**Finding the biaxial strain in the (0001) plane at which Mn2CoIrGe2 (P-6m2) reaches a target net spin moment per atom**

The question addressed is which biaxial strain in the (0001) plane gives Mn2CoIrGe2 (P-6m2) a net spin moment per atom of 0.951 μB to within 0.004 μB. The answer comes from a series of PBEsol calculations in the unnamed code. Runs are possible only at the following settings: -2, -1, 0, +1 and +2 %.

A first calculation at 0 % yields 0.980 μB. This is too high, and a single run does not show which way the setting should move, so a second run follows at +1 %. It gives 1.007 μB. A linear estimate based on the last two runs gives about -1.1 %, and the run at the nearest available setting, -1 %, results in 0.964 μB. Following a straight line through the previous two runs, the target should lie near -1.6 %. The nearest setting that can be used is -2 %, and it yields 0.954 μB. The value is close enough to the target, and the workflow ends the search at this point.

The following table gathers the runs from the preceding steps, kept in the order in which they were made.

| strain (%) | net moment per atom (μB) |
|---|---|
| 0 | 0.980 |
| 1 | 1.007 |
| -1 | 0.964 |
| -2 | 0.954 |